### Finding the pressure that gives Cu5Au5Sn2 (P2) a chosen volume per atom

This section searches for the pressure that gives Cu5Au5Sn2 (P2) a volume per atom of 14.761 Å³, within 0.050 Å³, using HSEsol in the unnamed code. Only the settings 0, 2.5, 5, 7.5 and 10 GPa can be used for runs.

The first run, at 0 GPa, gives 15.472 Å³.

The current value is too high. Since pressure lowers the volume per atom, the next setting has to lie on the side that corrects this, which is 5 GPa. It gives 14.978 Å³.

The linear estimate from the last two runs is about 7.2 GPa, so the next run is at 7.5 GPa, the nearest available setting. It gives 14.763 Å³.

With that, the target is reached within the tolerance and the workflow stops.